Which strain along [001] under uniaxial stress gives Ga2In4As3P3 (Cm) a transverse strain of 0.3 %? The tolerance is 0.1 %. Runs with PET-OMat-S in UPET settle this. Only the settings -2, -1, +1 and +2 % are available for runs.

A first calculation at −2 % yields 0.7 %. The value so far is too high. It is known that a crystal that is stretched in one direction usually shrinks across it. The next setting is chosen on the side this points to. That setting is +1 %. It gives −0.3 %.

A straight line through the last two runs reaches the target at about −0.8 %. The nearest available setting is −1 %. It gives 0.3 %. The tolerance is met. The search is complete after three runs.